**Biaxial strain in the (010) plane needed for Fe3Co2Ni2 (Cm) to reach a target volume per atom**

At which biaxial strain in the (010) plane does the volume per atom of Fe3Co2Ni2 (Cm) come to 11.728 Å³, within 0.030 Å³? MACE-MPA-0 calculations in MACE 0.3.16 were used to find out. The available runs covered 0, +1.5, +3 and +4.5 %, and nothing in between or beyond.

The search started at 0 %, which gave 11.491 Å³.
It was known that stretching a crystal usually gives it more volume. As the current value was too low, the search moved to +3 %, which gave 11.928 Å³.
A straight line through the last two runs reached the target at about +1.6 %. The nearest available setting was +1.5 %, which gave 11.713 Å³.
That value lay within the tolerance, and the search was closed.